## Finding the biaxial strain in the (100) plane at which TiTaO4 (Cmmm) reaches a set in-plane stress

At which biaxial strain in the (100) plane does the in-plane stress of TiTaO4 (Cmmm) reach 4.973 GPa, within 0.600 GPa? MACE-MPA-0 calculations in MACE answer this. Calculations are available only at -1.5, -0.75, +0.75 and +1.5 %.

The first run, at +0.75 %, gives 2.756 GPa. The current value is too low, and more stretching needs more tensile stress. This points to +1.5 % as the next setting. It gives 5.204 GPa. This matches the target within the tolerance. The search ends here, after two runs. Interpolating between the runs places exactly 4.973 GPa at about +1.429 %.